Which of the crystals of three elements has the wanted Debye temperature

Using PET-OMat-S in UPET, candidates from 12 crystals of three elements are calculated one after the other until one has a Debye temperature within 20 K of 259 K. The table below collects the volume per atom of each candidate, known from previous calculations.

```
candidate          volume per atom (Å³)
Cr5W2N7 (P-6m2)                   8.868
Co2Ni2Ru (R-3m)                  11.614
Co6NiIr (P-6m2)                  11.383
CrHSe2 (Cmcm)                    18.961
NbVN2 (P6_3/mmc)                  9.870
Al6Co2Ni (P-31m)                 13.688
Al3FeNi4 (Cmmm)                  11.903
AlCo5Si4 (P4/mmm)                10.979
TaAl2Ni (I4/mmm)                 14.851
Al2CoNi5 (I4/mmm)                11.261
VWN2 (P-3m1)                      9.494
CrWO6 (P2_1)                     13.450
```

For crystals of three elements, past results show a larger volume per atom usually together with a lower Debye temperature. Candidates are picked accordingly.

Starting with Cr5W2N7, the result is 650 K.

Above target, so the next pick is Al6Co2Ni, whose volume per atom, 13.688 Å³, is larger. Result: 451 K.

A linear estimate from the last two results places the target near a volume per atom of 18.338 Å³. The closest remaining candidate is CrHSe2 (18.961 Å³), which gives 270 K.

That matches the target within tolerance, and the search ends with this crystal.